### ZrTaCu2 (P4mm): biaxial strain in the (001) plane needed for a given density

Target: density of 10.514 g/cm³ for ZrTaCu2 (P4mm), within 0.005 g/cm³. Setting to vary: biaxial strain in the (001) plane. Calculations with PBEsol in VASP. We can compute at 0, +1, +2 and +3 % and at no other settings.

Initial setting +1 %. Got 10.537 g/cm³.
Value too high at this point. Stretching a crystal usually lowers its density, so we try +2 % next. The run gives 10.511 g/cm³.
This meets the target of 10.514 g/cm³. Done after two runs.